At which biaxial strain in the (0001) plane does the mean nearest-neighbour distance of W2Mo2Se5S3 (P3m1) reach 2.4749 Å, within 0.0010 Å? GFN1-xTB calculations in tblite answer this. The answer is limited to the computed settings, which are -3, -2, -1 and 0 %.

Starting at 0 %, the run gives 2.4923 Å. The value so far is too high. Since stretching a crystal usually moves its atoms apart, the next run uses −2 %, which gives 2.4786 Å. A linear estimate through the last two points gives about −2.5 %, so the next run is at −3 %. It yields 2.4725 Å. The search ends without a setting that satisfies the tolerance. The results for the neighbours −3 % and −2 % lie on either side of 2.4749 Å. The better of the two is −3 %, at 2.4725 Å. Linear interpolation between them suggests a setting of about −2.6 %.